Search for a target minimum direct gap among crystals that contain magnesium

Calculations with r2SCAN in VASP were used to find which of 11 crystals that contain magnesium has a minimum direct gap of 3.078 eV, within 0.200 eV. We calculated one candidate at a time. The calculations used structures that had previously been relaxed with PBE. The mean atomic mass of each candidate is already known and is listed below.

```
candidate   structure  mean atomic mass (u)
Mg2CdO3          P3m1                 34.84
MgGeO2           C2/m                 32.23
Mg2CdHgSe4       Pmm2                 84.69
Mg2Cd2SeS3       Cmmm                 56.07
CaMg2Bi2        P-3m1                101.33
Mg2AsBr           R3m                 50.86
Mg2ZrGeO6          R3                 30.85
Mg2ZrHfO6      P4/mmm                 41.43
Sr2MgWO6         I4/m                 47.94
MgBe2Pb2S5       C2/m                 61.70
Mg2B2O5           P-1                 16.69
```

Earlier results for crystals that contain magnesium show that those with a higher mean atomic mass mostly have a smaller minimum direct gap. This trend guides the choice of candidates.

Mg2ZrHfO6 was calculated first and gave a minimum direct gap of 1.424 eV. The value was too low. The next candidate, Mg2B2O5, has a lower mean atomic mass of 16.69 u, and it gave 5.883 eV. The last two results define a straight line that reaches the target at a mean atomic mass of about 32.25 u. The nearest remaining candidate, MgGeO2 with 32.23 u, gave 3.004 eV. It is therefore the crystal that was looked for. The search required three runs.